Calculations with PBEsol in VASP 6.6.1 locate the biaxial strain in the (11-20) plane that brings the minimum optical phonon frequency of MgZnCdO3 (P3m1) to 107.0 cm⁻¹, within 0.6 cm⁻¹. Values exist only at -2, -1, 0, +1 and +2 %, with no intermediate settings.

At 0 % the result is 103.8 cm⁻¹. To learn which way raises the value, which is too low, a second run at +2 % follows, with 89.1 cm⁻¹. Since the value moved away from the target, −1 %, on the opposite side, is tried: 105.7 cm⁻¹.

The last step went the right way but not far enough, so −2 % is next, giving 107.2 cm⁻¹. As this lies within the tolerance, no further runs are needed. The search took four runs. Interpolation between the runs places the exact value of 107.0 cm⁻¹ at about −1.87 %.

The runs described above are listed below in the order performed.

| strain (%) | min. optical phonon at Γ (cm⁻¹) |
|---|---|
| 0 | 103.8 |
| 2 | 89.1 |
| −1 | 105.7 |
| −2 | 107.2 |